This memo tracks a search through 12 point defects in crystals that contain silicon for a substitution energy of 2.62 eV, within 0.20 eV. Each candidate is run separately with PET-OMat-S in UPET 0.3.1. We already have the change in volume per atom of every candidate from earlier calculations. The table sums it up.

\begin{tabular}{lrrr}
\hline
candidate & crystal structure & defect & change in volume (\%) \\
\hline
NbSiC2 & P6\_3mc & Sc-doped, cell of 32 atoms & 0.69 \\
Si3Ge3Sn2 & Cm & Ga-doped, cell of 32 atoms & 0.47 \\
LuRu2Si2 & I4/mmm & In-doped, cell of 25 atoms & 2.95 \\
W3Si5Ge & Cm & Ga-doped, cell of 27 atoms & 0.65 \\
SiGeO4 & P-42\_1m & Sb-doped, cell of 24 atoms & 7.12 \\
NbSi3C4 & P3m1 & N-doped, cell of 32 atoms & -0.78 \\
HfSi2SnO8 & I-4m2 & Sc-doped, cell of 48 atoms & 0.37 \\
Si3N4 & P6\_3/m & Sn-doped, cell of 28 atoms & 4.28 \\
NiPtSi2 & Pmn2\_1 & Zn-doped, cell of 32 atoms & 1.54 \\
NiSi2 & fluorite & Cu-doped, cell of 48 atoms & -0.65 \\
Si5GeSn2 & R3m & B-doped, cell of 32 atoms & -2.81 \\
TiNbSi4 & F222 & Zr-doped, cell of 36 atoms & 1.05 \\
\hline
\end{tabular}

Among point defects in crystals that contain silicon, those with a larger change in volume per atom mostly have a higher substitution energy as well, judging by earlier results. That shapes which candidate we try. Starting with Ga-doped Si3Ge3Sn2, we get a substitution energy of −0.20 eV. Too low. Next is In-doped LuRu2Si2, whose change in volume per atom is larger at 2.95 %, and it gives 2.75 eV. So this is the one, and the search ends here.